Search for the biaxial strain in the (0001) plane that brings the band gap of Ga2S3 (R-3c) to 1.324 eV, within 0.020 eV, using mBJ calculations in VASP. Structures were relaxed beforehand with PBE. Possible settings for the runs: 0, +1.2, +2.4 and +3.6 % only.

Starting at 0 % gives 1.599 eV. An end setting was used first and its value is too high. Only one side is left to search, and +2.4 % comes next, with 1.312 eV. That meets the target of 1.324 eV within tolerance. No further runs needed.